### Selecting among crystals that contain selenium by density of states near the Fermi level

Which of 11 crystals that contain selenium reaches a density of states near the Fermi level of 0.23 states/eV per atom, within 0.02 states/eV per atom? Candidates are calculated one after another with revTPSS in VASP 6.6.1. Structural relaxation was done separately, with rev-vdW-DF2, before these runs. Mean atomic mass is already known for each candidate:

| candidate | structure | mean atomic mass (u) |
|---|---|---|
| GeSe | NiAs type | 75.80 |
| Ga2Ge2Se5 | P-3m1 | 75.51 |
| GeSe | zinc blende | 75.80 |
| NbReSe2S2 | P-6m2 | 83.53 |
| ZrPdSe4 | P2/m | 85.59 |
| VWSe2S2 | P3m1 | 76.14 |
| MoSnSe4 | P2/m | 88.42 |
| TiW2Se3S3 | P3m1 | 83.18 |
| ReMoSe2S2 | P-6m2 | 84.04 |
| ReSnSe4 | P2/m | 103.47 |
| MoSeO6 | Amm2 | 33.86 |

The choice is guided by earlier results for crystals that contain selenium: where the mean atomic mass is higher, the density of states near the Fermi level is mostly higher as well.

GeSe (zinc blende) is calculated first and gives 0.16 states/eV per atom.

The result is below target. Next is TiW2Se3S3, with a higher mean atomic mass of 83.18 u, giving 0.35 states/eV per atom.

From a straight line through the last two points, the target lies at a mean atomic mass of roughly 78.52 u. VWSe2S2, with 76.14 u, comes closest and gives 0.24 states/eV per atom.

The result lies within the tolerance, so the search stops at this crystal.